Determination of the shear strain ε_xy at which BAs (zinc blende) attains a target band gap

For BAs (zinc blende), the shear strain ε_xy giving a band gap of 1.14 eV, with a tolerance of 0.01 eV, was searched for. The calculations were carried out at the PBE level using the unnamed code. No runs can be carried out except at 0, +0.29, +0.57, +0.86, +1.14, +1.43, +1.71 and +2 %.

The first run, at +0.29 %, gave 1.18 eV. With the value above the target and only one run available, a second point was required. At 0 %, 1.21 eV was obtained. A linear estimate from the two most recent runs gives about +0.68 %. Since +0.57 % is the nearest available setting, it was used. The result was 1.15 eV. This lies within the tolerance, and the search is ended.